We have 13 crystals of three elements and want the one with a Young's modulus of 94 GPa, allowing 5 GPa. The Young's modulus is calculated with SevenNet-0 in SevenNet for one candidate at a time.

We start from the volume per atom of each candidate, which earlier calculations provide. The values are collected below.

```
candidate            volume per atom (Å³)
TiIr3O8 (Cmmm)                      10.99
AlCuO2 (R3m)                        11.31
AuPd5Sn2 (Amm2)                     17.02
Cu5Pb2O6 (P-31m)                    13.93
Ni2AuSn3 (P6_3/mmc)                 19.31
Sr5Zr3Si8 (C2)                      23.89
CuInS2 (P6_3/mmc)                   23.40
VIrO3 (R3c)                         10.77
Hf3AlC (Pm-3m)                      18.07
Mn2FeCo (P4/mmm)                    11.24
In3SbAs2 (P3m1)                     31.91
LuTaO4 (Pc)                         12.33
Mn2CuO3 (I4/mmm)                    10.65
```

For crystals of three elements, a larger volume per atom mostly goes with a lower Young's modulus, according to earlier results. This helps us decide which candidate to try.

Our first run is for Sr5Zr3Si8, which gives 72 GPa. The value is too low, so we choose Ni2AuSn3, which has a smaller volume per atom of 19.31 Å³. The calculation gives 64 GPa. This goes against the rule of thumb: Ni2AuSn3 takes us further from the target. Clearly the volume per atom is not the only factor, and the search goes on. Since we are below the target, we move to a smaller volume per atom and try Cu5Pb2O6, with a volume per atom of 13.93 Å³. This gives 31 GPa. Unexpectedly, Cu5Pb2O6 lands further from the target than before. The volume per atom alone does not decide the result. We keep searching. We need a higher result, which points to a smaller volume per atom. Mn2CuO3, with 10.65 Å³, gives 92 GPa. That meets the target of 94 GPa within the tolerance, so this is the crystal we wanted.